Here the question is at which biaxial strain in the (001) plane the mean nearest-neighbour distance of Zr3Hf2O10 (I4/mmm) comes to 2.2254 Å (within 0.0020 Å). Calculations with SevenNet-l3i5 in SevenNet 0.13.0 provide the answer. Runs are available at 0, +0.75, +1.5 and +2.25 % and at no other settings.

A first run at 0 % returns 2.2114 Å.

The value so far is too low. Since stretching a crystal usually moves its atoms apart, the next run moved to +1.5 %, which gave 2.2294 Å.

Between 0 % and +1.5 % the result passes the target. A run at +0.75 %, within that range, gives 2.2202 Å.

Between +0.75 % and +1.5 %, two neighbouring settings, the result passes through 2.2254 Å, yet neither run is within the tolerance. We therefore report +1.5 % as the closest, at 2.2294 Å, and note that linear interpolation gives about +1.17 %.